**Screening crystals that contain gallium for a target maximum zone-centre phonon frequency without LO shift**

The candidates are 11 crystals that contain gallium. The goal is a maximum zone-centre phonon frequency without LO shift of 736.8 cm⁻¹, within 20.0 cm⁻¹. Each candidate is calculated separately with PBE in VASP. Earlier calculations give the bulk modulus for every candidate. They are listed below.

| candidate | bulk modulus (GPa) |
|---|---|
| GaIn2SbAs2 (I-4m2) | 46.34 |
| GaAlSb2 (C2/m) | 53.54 |
| GaH2F (P4/mmm) | 65.85 |
| Ga2SbAs (P-4m2) | 51.19 |
| Al4GaN5 (C2/m) | 243.56 |
| Ga2Ge2O7 (Fd-3m) | 198.10 |
| GaIn3As2P2 (P-4m2) | 52.12 |
| Ga3AlN4 (P3m1) | 177.03 |
| ScGaN2 (P3m1) | 145.75 |
| GaBP2 (P3m1) | 102.94 |
| SrGa2Pd2 (I4/mmm) | 63.41 |

In earlier results for crystals that contain gallium, the bulk modulus and the maximum zone-centre phonon frequency without LO shift mostly rise together. Candidates with a higher bulk modulus are therefore expected to have a higher maximum zone-centre phonon frequency without LO shift. This guides the choice.

The search starts with GaAlSb2. The result is 248.2 cm⁻¹. The target is higher than this result. The next choice is GaBP2, whose bulk modulus is higher, at 102.94 GPa. It gives 695.6 cm⁻¹. This result is too low. The next candidate therefore has a higher bulk modulus. It is ScGaN2, with a bulk modulus of 145.75 GPa. Its result is 601.5 cm⁻¹. The result for ScGaN2 moved away from the target, against the rule of thumb. So the bulk modulus is not all that counts. The search continues. Since the value is too low, the next crystal needs a higher bulk modulus. Ga3AlN4 has a bulk modulus of 177.03 GPa. Its calculated value is 739.5 cm⁻¹. The target of 736.8 cm⁻¹ is met by Ga3AlN4, with 739.5 cm⁻¹.